### Choosing among crystals that contain selenium to match a set band gap

We want to find, among 12 crystals that contain selenium, one with a band gap of 2.35 eV, give or take 0.07 eV. Candidates are calculated one after another with PBEsol in the unnamed plane-wave code.

Below, each candidate is listed with its known mean atomic mass.

| candidate | mean atomic mass (u) |
|---|---|
| Ca6SeS5 (P-62m) | 39.98 |
| MgCd5SeS5 (P31m) | 68.80 |
| ErTlSe2 (R-3m) | 132.40 |
| Pd6Te5Se (R32) | 112.96 |
| Zn5Se2S3 (C2) | 58.10 |
| Mg2Zn2TeSe3 (R3m) | 67.99 |
| Al2GeSe (I-42d) | 51.39 |
| ScGe2Sb3Te4Se4 (Cm) | 98.70 |
| Ag2SeBr6 (Fm-3m) | 86.02 |
| Zn3Te2Se (P3m1) | 88.39 |
| Ta4FeTe4Se4 (F-43m) | 123.53 |
| Zn6Te2SeS3 (Pmm2) | 68.55 |

Previous results for crystals that contain selenium point to a trend: a higher mean atomic mass mostly comes with a smaller band gap. The search follows this trend.

The search begins with Al2GeSe, giving 1.14 eV.

This is below the target, so we move to a crystal with a lower mean atomic mass, namely Ca6SeS5 (39.98 u), which gives 2.31 eV.

Ca6SeS5 meets the target with 2.31 eV, after two runs in all.